**Crystals of space group Immm that contain oxygen screened by Young's modulus**

Among 11 crystals of space group Immm that contain oxygen, one with a Young's modulus of 167.3 GPa, within 8.0 GPa, was sought. Each candidate was calculated in turn with rigid-ion Morse in LAMMPS.

Values of the volume per atom were available from earlier calculations for all candidates. They are collected in the table below.

| candidate | volume per atom (Å³) |
|---|---|
| BaSr4O5 | 17.77 |
| TiSi2GeO8 | 9.12 |
| ZrTiGe2O8 | 10.54 |
| Zr3GeO8 | 11.97 |
| Zr2GeSnO8 | 11.72 |
| Mg4ZnO5 | 9.43 |
| TiSiSn2O8 | 10.64 |
| Ti2SiGeO8 | 9.66 |
| Ca2ZnO3 | 12.18 |
| Ti2GeSnO8 | 10.58 |
| Si3GeO8 | 8.62 |

Candidates were chosen using a trend seen in earlier results for crystals of space group Immm that contain oxygen, where a larger volume per atom mostly came with a lower Young's modulus.

The first calculation, for Ti2SiGeO8, gave a Young's modulus of 355.2 GPa. Being too high, this pointed to a crystal with a larger volume per atom. The choice was BaSr4O5, with 17.77 Å³, and it gave 97.1 GPa. The value fell short of the target, so the search moved to a smaller volume per atom, taking Ca2ZnO3 (12.18 Å³). It gave 167.7 GPa. The target of 167.3 GPa was met by Ca2ZnO3, at 167.7 GPa, after three runs.